## Finding the pressure that gives Sb (bcc) the wanted Fermi velocity

The target is a Fermi velocity of 17.086 ×10⁵ m/s for Sb (bcc), within 0.030 ×10⁵ m/s, and the setting to be found is the pressure. All runs use HSEsol in VASP. Runs are possible at 0, 1, 2 and 4 GPa and at no other setting.

A first run at 2 GPa gives 17.263 ×10⁵ m/s.

The value is too high, and a single run does not indicate the direction. A second run at 1 GPa therefore follows, and it gives 17.095 ×10⁵ m/s.

This is within the tolerance, so the search ends here after two runs.